Which of 10 crystals of space group P3m1 has a mean nearest-neighbour distance of 2.355 Å, to within 0.030 Å? To find out, the mean nearest-neighbour distance is calculated for one candidate at a time with r2SCAN in the unnamed code.

Each candidate comes with a known mean atomic mass, listed here:

| candidate | mean atomic mass (u) |
|---|---|
| CuPtIrRu | 137.98 |
| LiInTe2 | 94.24 |
| MgCd5S6 | 64.89 |
| Hg6Te3Se2S | 148.03 |
| ScGa2N3 | 37.74 |
| TaNb2MoC2 | 81.12 |
| ZrTiWN3 | 60.83 |
| Zn8Se3S5 | 57.52 |
| Si4GeC3 | 27.63 |
| In2SbAs | 106.58 |

For crystals of space group P3m1, past results indicate that the mean atomic mass and the mean nearest-neighbour distance tend to rise together. A higher mean atomic mass therefore points to a larger mean nearest-neighbour distance, which informs the next choice.

The search opens with LiInTe2, and the result is 2.822 Å. That is too high, so the next candidate should have a lower mean atomic mass: ScGa2N3, with 37.74 u. It gives 1.970 Å. Joining the last two results with a straight line gives a mean atomic mass of about 63.27 u for the target, and among the remaining crystals MgCd5S6 (64.89 u) lies nearest. Its result is 2.520 Å. A linear estimate from the two latest results places the target at about 56.74 u in mean atomic mass. Zn8Se3S5, at 57.52 u, is the closest remaining candidate, giving 2.358 Å. That settles it: this is the crystal that meets the target of 2.355 Å.